## Solution: picking one of the crystals that contain oxygen with a set density

Question: which of the 10 crystals that contain oxygen reaches a density of 9.718 g/cm³, within 0.200 g/cm³? It is answered by calculating one candidate at a time with PBEsol in VASP 6.6.1. Already available for every candidate is its mean atomic mass:

\begin{tabular}{lr}
\hline
candidate & mean atomic mass (u) \\
\hline
BaSrZr2O6 (I-42m) & 50.3 \\
MgCdW2O6 (Pmn2\_1) & 60.0 \\
CaPt4O8 (R-3m) & 73.0 \\
LuAlGa2O6 (R3) & 43.7 \\
Co2PtSnO4 (C2/m) & 62.0 \\
Mg2ZnCd3O6 (P2/m) & 45.6 \\
Ga2PbO4 (Ama2) & 58.7 \\
HgPb2TeO6 (Fm-3m) & 83.9 \\
Li3BrO (Pm-3m) & 23.3 \\
Hg2GePbO6 (R32) & 77.7 \\
\hline
\end{tabular}

To choose the next candidate, use the trend seen earlier for crystals that contain oxygen: those with a higher mean atomic mass mostly have a higher density.

First comes LuAlGa2O6. Its density is 7.083 g/cm³.

Too low. Next is Co2PtSnO4, chosen for its higher mean atomic mass of 62.0 u, and it gives 9.525 g/cm³.

The search therefore ends here, after two runs, with the crystal that reaches 9.718 g/cm³.